For ZrHfSi2O8 (I-4m2), the goal is a minimum direct gap of 7.54 eV within 0.02 eV, and HSE06@PBE calculations in GPAW 26.7.0 are used to find the biaxial strain in the (001) plane that achieves it. The crystal structures used here had been relaxed beforehand with a different method, PBEsol. Because the runs could be performed only at -4.5, -3, -1.5 and 0 %, the search for the wanted value is restricted to these settings.

At 0 %, the initial run gives 7.42 eV. With the first run at a limit of the range and its value too low, the search could move in one direction only. It turned next to -3 %, and the result was 7.65 eV. From the last two runs, a linear estimate puts the target at roughly -1.6 %. At -1.5 %, the closest setting available, the result is 7.55 eV. The result falls within the tolerance, which ends the search after three runs.